**A search through crystals that contain yttrium for a specific elastic constant C44**

The question is which of 9 crystals that contain yttrium has an elastic constant C44 of 95.2 GPa, within 4.0 GPa. The elastic constant C44 is calculated with PET-OMat-S in UPET 0.3.1, one candidate at a time. Previous calculations have already provided the mean nearest-neighbour distance of all candidates, as shown here:

```
candidate	structure	mean nearest-neighbour distance (Å)
YMn2Sb2	P-3m1	2.7856
Na3CaYSe4	P-43m	2.8273
GdYAs2	R-3m	2.9300
YSc2N3	P-3m1	2.3110
YNbBe2Si2	P-3m1	2.3816
KYBr2Cl2	R3m	2.8843
YAl3O6	R3	1.9201
Y6ScInN8	R-3m	2.4057
YAg	CsCl type	3.1561
```

A rule of thumb from earlier work on crystals that contain yttrium: where the mean nearest-neighbour distance is larger, the elastic constant C44 is mostly lower. This guides the choice here.

For YSc2N3, the first one tried, the elastic constant C44 is 132.0 GPa. The result is above the target, so I moved to a crystal with a larger mean nearest-neighbour distance, namely YMn2Sb2 (2.7856 Å). That gives 2.4 GPa. The linear estimate through the last two runs is a mean nearest-neighbour distance near 2.4458 Å. The best match left is Y6ScInN8, with 2.4057 Å, giving 95.6 GPa. So this crystal is the one, found after three runs.